**Finding the pressure that gives AlH3 (R-3c) its wanted static permittivity**

Calculations with PBEsol in VASP tell us at which pressure the static permittivity of AlH3 (R-3c) equals 13.0 within 0.1. Only the settings 0, 5, 10, 15 and 20 GPa are available for a run, and the search stays within them.

A first run at 0 GPa returns 12.6.
The search starts at the end of the available range, but the value there is too low. As a result, every remaining candidate lies on one side, and 10 GPa comes next. It yields 13.6.
A linear estimate from the last two runs puts the target near 4.0 GPa. We run the nearest available setting, 5 GPa, and obtain 13.0.
With this value inside the tolerance, no further run is needed.